We sought the biaxial strain in the (001) plane at which the strain normal to the plane of AlIn3Cu4O8 (C2/m) reaches 1.09 % within 0.20 %, using SevenNet-l3i5 calculations in SevenNet. Calculations are available only at the following settings: -1.5, -0.75, +0.75 and +1.5 %.

The first setting, −1.5 %, gives a value of 1.59 %.
Because a crystal that is stretched in a plane usually gets thinner across it, a value that is too high indicates on which side the target lies. The next run was therefore made at +0.75 % and yielded −0.78 %.
Drawing a straight line through the two most recent runs gives an estimate of about −1.03 %. The nearest setting available is −0.75 %, which yields 0.79 %.
Between the neighbouring settings −1.5 % and −0.75 %, the computed values enclose the target of 1.09 %, yet both lie outside the tolerance. The best available result is therefore that of −0.75 %, 0.79 %. On linear interpolation, the target would be reached at approximately −1.03 %.